A target effective electron mass among crystals of space group C222

Which of 16 crystals of space group C222 has an effective electron mass of 0.878 mₑ, to within 0.030 mₑ? The effective electron mass is calculated with PBEsol in GPAW, one candidate at a time. From earlier calculations, the candidates have the following values of band gap.

```
candidate       band gap (eV)
AlIn2As3                0.333
ZrHfGe2O8               3.068
Zr2HfSiO8               3.424
Hf3TiO8                 3.064
ZrHf2O6                 4.595
RbGa4Tl3Te4Se4          0.734
ZrHf2TiO8               3.011
HfTi3O8                 2.263
GeC2O6                  4.046
Si2SnO6                 3.288
In6AsP5                 0.408
Zr2HfTiO8               3.011
Zr2TiSnO8               3.246
Zn5TeSeS3               1.288
MgZn5O6                 1.010
ZrSi2O6                 5.055
```

Earlier results suggest a rule for crystals of space group C222. Those with a larger band gap mostly show a larger effective electron mass, and the next candidate is picked accordingly. Starting with HfTi3O8, the result is 0.657 mₑ. Since the value is too low, ZrHf2TiO8 is chosen for its larger band gap of 3.011 eV. Its result is 0.849 mₑ. This is the crystal in question, and the search ends.